At what biaxial strain in the (100) plane is the density of Ir2RuWO8 (Cmmm) equal to 10.26 g/cm³, within 0.02 g/cm³? r2SCAN calculations in VASP give the answer. The available settings are -3, -2, -1 and 0 %, and no others can be run.

At 0 % the result is 10.10 g/cm³. So far the result is too low. Because stretching a crystal usually lowers its density, the search moves to −1 %, which gives 10.25 g/cm³. This meets the target of 10.26 g/cm³ within the tolerance, and the search ends after two runs.